### Finding the strain along [1-100] under uniaxial stress at which Zn5Se2S3 (R3m) reaches a target volume per atom

To find the strain along [1-100] under uniaxial stress that brings the volume per atom of Zn5Se2S3 (R3m) to 20.87 Å³ (tolerance 0.01 Å³), we ran a series of Stillinger-Weber calculations in LAMMPS. Within this study, runs can be made at -2, -1, 0, +1 and +2 % and at no other setting.

A first calculation at +2 % results in 21.16 Å³. At this stage the result was too high. It is known that stretching a crystal usually gives it more volume, so 0 % was chosen next, giving 21.02 Å³.

A straight line through the last two runs reaches the target at about -2.1 %. The nearest available setting, -2 %, gives 20.88 Å³. Since this result is within the tolerance, no further runs were needed. In total, the search took three runs.